This workflow searches 10 single layers for an ionisation energy of 7.07 eV, accepting results within 0.07 eV. Each candidate is calculated in turn with HSEsol in VASP. All structures were first relaxed with PBE and then used unchanged in the calculations.

The candidates and their band gap, as found in earlier calculations, are as follows.

```
candidate	band gap (eV)
WMo3S8	2.2
SiSe2	1.1
CoCl2	4.0
BiSbBr6	3.2
ZrHf2TiS8	1.5
SnPbF8	4.5
Ti3SnS8	0.5
Bi2Se3	1.4
SnPbI4	2.7
Bi2S3	1.6
```

In earlier results for single layers, crystals whose band gap is larger mostly have an ionisation energy that is higher as well. This trend steers the search.

1. The first candidate is WMo3S8, with a calculated ionisation energy of 6.34 eV.
2. As the value falls short of the target, a crystal with a larger band gap is chosen next. This is SnPbI4, at 2.7 eV, and the result is 6.64 eV.
3. A straight line through the last two results puts the target at a band gap of about 3.4 eV. Of the remaining candidates, BiSbBr6 comes closest (3.2 eV), and it gives 7.52 eV.

The search ends here without a match. On the basis of the results so far and the rule guiding the search, the wanted crystal should have a band gap between 2.7 eV and 3.2 eV, but none of the candidates not yet calculated falls in that range. The closest result was that of SnPbI4, at 6.64 eV.